Among 9 crystals of space group R3m, we look for one whose minimum optical phonon frequency is 41.36 cm⁻¹, to within 3.00 cm⁻¹. Each candidate is calculated separately with SevenNet-l3i5, using SevenNet. Before starting, it helps to recall the volume per atom of the candidates, known from earlier calculations:

| candidate | volume per atom (Å³) |
|---|---|
| AlAgTeS | 21.27 |
| B4SbAs5 | 16.14 |
| MgRhP2 | 20.67 |
| MgZnTe2 | 32.06 |
| In4SbAs2P | 30.57 |
| TaMoSiC | 13.51 |
| Al2CoCu2 | 12.87 |
| ZrSnO3 | 15.34 |
| Co4Ni2Rh | 11.50 |

The choice is guided by what earlier results show for crystals of space group R3m. Within this group, a larger volume per atom mostly comes with a lower minimum optical phonon frequency.

Our starting candidate is TaMoSiC. Its minimum optical phonon frequency turns out to be 120.06 cm⁻¹.

We are above the target, and a crystal with a larger volume per atom comes next: In4SbAs2P, at 30.57 Å³. Its result is 29.93 cm⁻¹.

We are below the target, and a crystal with a smaller volume per atom comes next: AlAgTeS, at 21.27 Å³. Its result is 41.87 cm⁻¹.

The result lies within the tolerance, which makes this the crystal sought. No further candidates need to be checked.